Screening crystals that contain gallium for a set value of band gap

Candidates from a set of 10 crystals that contain gallium are calculated in turn, with PBE in CP2K, until one has a band gap within 0.10 eV of 1.16 eV. The geometries come from an earlier relaxation with PBEsol. The mean atomic mass of each candidate is already known and is listed below.

| candidate | mean atomic mass (u) |
|---|---|
| CrGaO3 (R32) | 33.9 |
| Ga2Cu2Se3S (I4/mmm) | 66.9 |
| Al2GaInN4 (P4/mmm) | 36.8 |
| Ga2GeTe4 (I-4m2) | 103.2 |
| Lu4ScAl2GaO12 (R3) | 53.0 |
| ScAl2GaN4 (Pm) | 28.1 |
| Y6ScGaN8 (P2/m) | 47.5 |
| YScGaN3 (Cmmm) | 40.9 |
| Al3GaAsP3 (Cm) | 39.8 |
| Al5GaAs6 (P3m1) | 54.5 |

Among crystals that contain gallium, a higher mean atomic mass has mostly gone with a smaller band gap in earlier results. The choice of candidates follows this. The calculation for Ga2GeTe4, the first candidate, yields 0.00 eV. To raise the value, a candidate with a lower mean atomic mass is taken: Ga2Cu2Se3S, at 66.9 u. The result is 0.00 eV. The result falls short of the target. The next candidate should have a lower mean atomic mass, and Lu4ScAl2GaO12, at 53.0 u, is chosen. It yields 3.72 eV. The last two results, taken on a straight line, point to a mean atomic mass near 62.6 u. The next candidate is therefore Al5GaAs6, at 54.5 u, which gives 1.23 eV. This is the crystal sought. The search ends after four runs.